Target: an elastic constant C11 of 245.8 GPa, give or take 10.0 GPa. Candidates: 11 crystals that contain aluminium. Method: PBEsol in VASP 6.6.1, one crystal per run. For every candidate, the volume per atom is available from earlier calculations. They are listed below.

| candidate | volume per atom (Å³) |
|---|---|
| Al4As3P (P3m1) | 22.3 |
| ScAl3N4 (Pm-3m) | 9.2 |
| Ti2AlCuO6 (R3) | 9.7 |
| TiAl2Ir (I-4m2) | 14.5 |
| Al4AsP3 (P-4m2) | 21.1 |
| Al2Pt (antifluorite) | 17.1 |
| AlGa3Sb3As (R3m) | 27.3 |
| Sc4AlN5 (I4/mmm) | 10.7 |
| Al5BSb6 (P3m1) | 27.4 |
| TaAlCoIr (P4mm) | 13.5 |
| TiAlIrRu (F-43m) | 13.7 |

The choice is guided by earlier results for crystals that contain aluminium, in which a larger volume per atom mostly meant a lower elastic constant C11. First candidate: ScAl3N4. Its elastic constant C11 comes out at 428.6 GPa. The result is above the target, so we move to a larger volume per atom. TiAl2Ir has 14.5 Å³ and gives 240.7 GPa. That settles it. This crystal is the one looked for.